**Screening films that contain selenium by ionisation energy**

We search 12 films that contain selenium for an ionisation energy of 5.1 eV, with a tolerance of 0.1 eV, calculating one candidate at a time with PBEsol in GPAW.

The table below lists the mean nearest-neighbour distance of every candidate, taken from earlier calculations.

| candidate | crystal structure | film | mean nearest-neighbour distance (Å) |
|---|---|---|---|
| Cu2GeSe3(010) | Cc | 17.6 Å | 2.37 |
| GeSnTeSe(010) | Cm | 8.4 Å | 2.70 |
| Se2C5O8(0001) | – | 8 Å, Se at the surface | 1.43 |
| Pb3SeS2(10-10) | P-3m1 | 11.0 Å | 2.76 |
| BaTiSe3(11-20) | P3m1 | 9.0 Å | 2.57 |
| InCuSeS(010) | Cc | 11.9 Å | 2.34 |
| Sn2TeSe(11-20) | R-3m | 8.6 Å | 2.82 |
| Ge3TeSeS(010) | Cm | 9.9 Å | 2.52 |
| Rb2CaHfSe4(010) | C2/m | 10.1 Å | 2.80 |
| Ga2SeS(100) | Pmn2_1 | 7.5 Å | 2.35 |
| GaAgTeSe(010) | Cc | 8.6 Å | 2.52 |
| Li2Se(111) | antifluorite | 13.7 Å | 2.56 |

In earlier results for films that contain selenium, crystals with a larger mean nearest-neighbour distance have usually had a lower ionisation energy. The search makes use of this trend.

1. The first candidate is BaTiSe3(11-20), whose ionisation energy comes out at 4.0 eV.
2. The value lies below the target, and the next choice is therefore Se2C5O8(0001), with a smaller mean nearest-neighbour distance of 1.43 Å. Its result is 5.0 eV.

This crystal meets the requirement, so no further candidates need to be checked.